**Matching a required minimum direct gap within crystals of four elements**

Target: minimum direct gap of 5.035 eV (tolerance 0.200 eV). Candidates: 14 crystals of four elements. Method: HSEsol, VASP 6.6.1, one candidate per run. Before the property calculations, each structure was relaxed with r2SCAN. The candidates and their known mean atomic mass:

```
candidate   structure  mean atomic mass (u)
Zn3CdHgS5         R3m                  66.9
Zn3HgSe2S2       P3m1                  77.3
ZnAlAsS           R3m                  49.8
Al2SiGeO7          Cm                  24.2
NaSr2SiI         P4mm                  70.6
InCuSeS            Cc                  72.3
AlIn2Sb2As       Imm2                  95.8
Al2GaB3N6        P3m1                  20.0
ScNbPb2O6      P4/mmm                  64.8
KNiPS4       P4_2/mnm                  36.7
BaAg2SnS4        I222                  75.0
Sc3GaIn4N8       P3m1                  48.5
KSnI2Br          Amm2                  98.3
ZrHf2TiO8       P-42m                  52.0
```

The choice of the next candidate follows a trend seen in earlier results for crystals of four elements: a higher mean atomic mass mostly comes with a smaller minimum direct gap.

1. For ZnAlAsS, the first candidate, the calculation gives 2.137 eV.
2. Too low. Next candidate with a lower mean atomic mass: Al2GaB3N6 (20.0 u), result 5.154 eV.

Search complete: this crystal meets 5.035 eV.